### Which of the crystals of three elements has the wanted mean nearest-neighbour distance

The task is to find a crystal with a mean nearest-neighbour distance of 2.26 Å, within 0.05 Å, among 10 crystals of three elements. Calculations run one by one with PET-OMAD-S in UPET 0.3.1. The mean atomic mass is already known for every candidate:

```
candidate  structure  mean atomic mass (u)
Zn2CdO3        I-4m2                 48.53
Sr2RuH6        Fm-3m                 31.37
YTaC2           R-3m                 73.47
W3Si5Ge           Cm                 84.95
Cs4Cl3F        Pm-3m                 82.12
Y2CdHg        P4/mmm                122.70
TiPt2Si       Pmc2_1                116.53
Ti3NbH8        Pm-3m                 20.38
Si12GeC3          Pm                 27.86
Hf2CN         P4/mmm                 95.75
```

The search relies on earlier results for crystals of three elements. In these, the mean nearest-neighbour distance is mostly larger where the mean atomic mass is higher.

The first candidate is Ti3NbH8. Its mean nearest-neighbour distance comes out as 1.90 Å. That is too low. Next comes a crystal with a higher mean atomic mass: Zn2CdO3, at 48.53 u. It gives 2.01 Å. The two latest results on a straight line point to a mean atomic mass near 112.51 u. Of the remaining crystals, TiPt2Si is closest, with 116.53 u. It gives 2.49 Å. By a straight line through the last two points, the target lies at a mean atomic mass of about 83.95 u. The next pick is W3Si5Ge (84.95 u), which gives 2.60 Å. The result for W3Si5Ge moved away from the target, against the rule of thumb. The mean atomic mass is not all that counts. The search goes on. As the value exceeds the target, the next candidate is chosen with a lower mean atomic mass. This is YTaC2 (73.47 u), which yields 2.29 Å. This crystal fits. The search is complete after five runs.